Target: band gap of TlI (single layer) equal to 2.564 eV (tolerance 0.010 eV). Varied: biaxial strain in its plane. Method: LDA, SIESTA 5.4.2. The permitted settings are 0, +1.5, +3 and +6 %. No other values can be requested.

Run 1: +6 %, result 2.695 eV. The search started at an end of the setting range. That run gave a value above the target, so the remaining candidates all lie on one side of it. +1.5 % is next and gives 2.505 eV. Fitting a straight line to the last two results puts the target near +2.9 %. The run at +3 %, the closest available setting, gives 2.567 eV. That lies within the tolerance, so no further runs are made.

For reference, the complete list of runs follows, ordered by time of execution.

| strain (%) | band gap (eV) |
|---|---|
| 6 | 2.695 |
| 1.5 | 2.505 |
| 3 | 2.567 |